Finding the biaxial strain in the (001) plane that gives Na2Au2GePb (Cm) a target mean nearest-neighbour distance

Using PBE in the unnamed code, we looked for the biaxial strain in the (001) plane at which the mean nearest-neighbour distance of Na2Au2GePb (Cm) equals 2.8347 Å to within 0.0006 Å. Because runs can only be done at 0, +1.5, +3 and +4.5 %, the question has to be settled at one of these settings.

The search begins at 0 %, where the value is 2.8122 Å. Our current value is too low. Physics points the way here: stretching a crystal usually moves its atoms apart. Following that, we moved to +3 % and obtained 2.8335 Å. The last step went the right way but not far enough, so the next run goes further, to +4.5 %. It gives 2.8350 Å. With 2.8350 Å at +4.5 %, the target of 2.8347 Å is met, and the search ends after three runs.